**On the pressure required for a chosen maximum zone-centre phonon frequency without LO shift in O (P4_2/mnm)**

Using VASP at the HSE06+D3 level, we search for the pressure at which O (P4_2/mnm) attains a maximum zone-centre phonon frequency without LO shift of 1734 cm⁻¹, to within 1 cm⁻¹. No settings other than 0, 1.5, 3 and 4.5 GPa were included in the calculations.

The first calculation, at 1.5 GPa, gives 1743 cm⁻¹. The value is too high. Since one run alone does not show which way to proceed, a further run is made at 4.5 GPa, which yields 1757 cm⁻¹. The last two runs, joined by a straight line, indicate a setting of about −0.4 GPa. The nearest available choice is 0 GPa, returning 1734 cm⁻¹. The result agrees with 1734 cm⁻¹ to within the tolerance, so the search ends here, after three runs in total.

All calculations are summarised in the following table, in chronological order.

```
pressure (GPa)  max. phonon at Γ, no LO shift (cm⁻¹)
1.5                                             1743
4.5                                             1757
0                                               1734
```